## Crystals of three elements screened for a target band gap

The task is to find a crystal among 12 crystals of three elements whose band gap is 5.43 eV. A deviation of 0.10 eV is allowed. We calculate one candidate after another with HSE12 in VASP 6.6.1. Before these calculations, all structures were relaxed with PBEsol. The table below lists the candidates with their known mean atomic mass.

| candidate | structure | mean atomic mass (u) |
|---|---|---|
| AlInS2 | C2/c | 51 |
| Al3AsP2 | P3m1 | 36 |
| HfPdSi | Pnma | 104 |
| Al3As2P | I-4m2 | 44 |
| In2TeS | Pmn2_1 | 97 |
| In4TeS3 | Pm | 85 |
| ScCrO3 | R3c | 29 |
| CrSbO3 | R3c | 44 |
| BaNiO3 | P6_3mc | 49 |
| Ga3AsP2 | P3m1 | 58 |
| CrBiO3 | R3c | 62 |
| In3AsP2 | P3m1 | 80 |

For crystals of three elements, earlier results link two properties. A higher mean atomic mass mostly comes with a smaller band gap. We pick candidates with this in mind.

We begin with AlInS2, which gives 1.01 eV. The last result is too low. We therefore try ScCrO3, whose mean atomic mass of 29 u is lower. This gives 5.45 eV. This crystal meets the tolerance. The search ends after two runs.